### A search over the biaxial strain in the (001) plane for a desired band gap in Al2O3 (C2/m)

At which biaxial strain in the (001) plane does the band gap of Al2O3 (C2/m) come to 4.574 eV, within a tolerance of 0.020 eV? Calculations with LDA, carried out in GPAW 26.7.0, are used to answer this. The calculations were performed on crystal structures that had first been relaxed with PBEsol. Runs were possible at -1.6, -0.8, 0, +0.8 and +1.6 % only, and the discussion below is confined to these settings.

The search begins at -0.8 %, where the result is 4.654 eV. The value lies above the target. To establish the direction of the dependence, the calculation is repeated at 0 %, where the result is 4.567 eV. This lies within the tolerance, and the search therefore ends after two runs.